We have 11 crystals that contain lanthanum and want one with an elastic constant C12 of 48.7 GPa, give or take 5.0 GPa. The elastic constant C12 is calculated with SevenNet-0, using SevenNet 0.13.0, for one crystal at a time.

For each candidate, the formation energy is known from previous calculations. We list these values first.

```json
[
  {"candidate": "La2Cu2PbO6", "structure": "I4/mmm", "formation energy (eV/atom)": -1.95},
  {"candidate": "La3ScIn4", "structure": "I4mm", "formation energy (eV/atom)": -0.49},
  {"candidate": "Cs2LiLaI6", "structure": "Fm-3m", "formation energy (eV/atom)": -1.63},
  {"candidate": "La2AlBiO6", "structure": "P4/mmm", "formation energy (eV/atom)": -2.39},
  {"candidate": "LiLa3In4", "structure": "I4mm", "formation energy (eV/atom)": -0.50},
  {"candidate": "La5YO9", "structure": "P3m1", "formation energy (eV/atom)": -3.47},
  {"candidate": "LiLaSb2", "structure": "P4/nmm", "formation energy (eV/atom)": -0.92},
  {"candidate": "La2ScAlO6", "structure": "R-3", "formation energy (eV/atom)": -3.44},
  {"candidate": "LaTiSeO2", "structure": "P4/mmm", "formation energy (eV/atom)": -2.36},
  {"candidate": "LaY4P5", "structure": "R-3m", "formation energy (eV/atom)": -1.62},
  {"candidate": "CaLa2Cu2O6", "structure": "I4/mmm", "formation energy (eV/atom)": -2.33}
]
```

Earlier results for crystals that contain lanthanum suggest a trend: a higher formation energy usually comes with a lower elastic constant C12. The choice of candidates follows this trend.

The first candidate is La3ScIn4, and its elastic constant C12 comes out as 37.9 GPa. That is too low, so we turn to a crystal with a lower formation energy: LiLaSb2, with -0.92 eV/atom. It gives 51.1 GPa. This crystal is the one we were looking for, since its result lies within the tolerance of the target.